Among 14 crystals of space group Cmmm, a crystal is sought whose mean nearest-neighbour distance equals 2.61 Å to within 0.03 Å. Candidates are calculated one after the other with PBE in the unnamed plane-wave code. For all candidates, the mean atomic mass is available beforehand. The values are as follows.

| candidate | mean atomic mass (u) |
|---|---|
| Ba2SrSn3O9 | 57.5 |
| TiW2 | 138.5 |
| VTeO | 64.8 |
| Zr2NbSiO8 | 36.0 |
| TiRuO4 | 35.5 |
| NbTeO | 78.8 |
| SrCa2Ni3O6 | 36.7 |
| Ba2SrZr3O9 | 52.0 |
| TaTeO | 108.2 |
| SiGeO4 | 27.5 |
| InAsO4 | 42.3 |
| Ba4SrZr5O15 | 53.3 |
| LaNiHgSi | 106.6 |
| Fe3Co2Ni | 57.3 |

In earlier results for crystals of space group Cmmm, the mean atomic mass and the mean nearest-neighbour distance mostly rise together: a higher mean atomic mass goes with a larger mean nearest-neighbour distance. This is used to select candidates.

Starting with Ba4SrZr5O15, the calculation gives a mean nearest-neighbour distance of 2.28 Å. This is too low, so a crystal with a higher mean atomic mass is taken next: LaNiHgSi, whose mean atomic mass is 106.6 u. It gives 2.60 Å. Having reached the target after two runs, the search ends with this crystal.